Among 10 crystals of space group P4/mmm, one is sought whose longitudinal speed of sound is 5.4 km/s, within 0.1 km/s. Each candidate is calculated in turn, using PBEsol in the unnamed code. The following table collects known values. It lists the volume per atom of each candidate, as found in earlier calculations.

| candidate | volume per atom (Å³) |
|---|---|
| Ta3Mo | 17.0 |
| Al3Cu | 14.7 |
| InSb2BrO4 | 15.5 |
| NbAl3Ni2 | 13.2 |
| BaSrPCl | 30.3 |
| NiCu2Ag | 12.4 |
| Pt2WMo | 15.0 |
| SrTi2PbO6 | 11.9 |
| K2TaBiO6 | 13.6 |
| ZnPt | 14.0 |

The choice is guided by earlier results. For crystals of space group P4/mmm, those with a larger volume per atom mostly show a lower longitudinal speed of sound. The search starts with SrTi2PbO6. It gives 7.0 km/s. The result is too high. The next candidate is Ta3Mo, with a larger volume per atom of 17.0 Å³. It gives 4.4 km/s. A linear estimate from the last two results places the target near a volume per atom of 15.0 Å³. The closest remaining candidate is Pt2WMo (15.0 Å³). It gives 5.3 km/s. The value is close enough to 5.4 km/s. This crystal is therefore the answer.